The share of Sn replaced by Pb at which FeSn2 (I4/mcm) reaches a target lattice parameter a

Runs with SevenNet-l3i5 in SevenNet are used to find the share of Sn replaced by Pb at which FeSn2 (I4/mcm) has a lattice parameter a of 6.5392 Å, to within 0.0200 Å. Calculations are available only at the following settings: 0, 25, 50, 75 and 100 %.

A first calculation at 50 % gives 6.7278 Å. Too high so far. To find out which way to move, a second run is made at 0 %, and it yields 6.5355 Å. That is close enough to 6.5392 Å, and no further runs are made. In total two runs were needed. Interpolated between the runs, the setting for exactly 6.5392 Å is about 1.0 %.